**Screening of crystals of two elements for a chosen density**

Among 9 crystals of two elements, we search for one with a density of 6.2 g/cm³ within 0.2 g/cm³. Candidates are computed one by one using PBEsol+D4 in VASP. Each candidate's mean atomic mass, available beforehand, is tabulated below.

| candidate | structure | mean atomic mass (u) |
|---|---|---|
| BN | P6_3/mmc | 12.41 |
| HfO2 | Pca2_1 | 70.16 |
| AlNi3 | Cu3Au type | 50.77 |
| WSi2 | P6_222 | 80.00 |
| CdSe | rock salt | 95.69 |
| TiCo | CsCl type | 53.40 |
| TaTe | CsCl type | 154.27 |
| AlRh | CsCl type | 64.95 |
| SnTe | CsCl type | 123.16 |

Earlier results for crystals of two elements indicate that those with a higher mean atomic mass mostly have a higher density, which is used to guide the search.

1. For AlRh, the first candidate, the calculated density is 8.4 g/cm³.
2. Since the value is too high, AlNi3 is tried next, having a lower mean atomic mass of 50.77 u. It yields 7.9 g/cm³.
3. Next is BN, whose mean atomic mass of 12.41 u is lower. Its result is 2.4 g/cm³.

Combining the completed calculations with the search criterion places the mean atomic mass of the sought crystal between 12.41 u and 50.77 u. None of the untested candidates lies within this window. Among the crystals computed so far, AlNi3 came closest, with 7.9 g/cm³.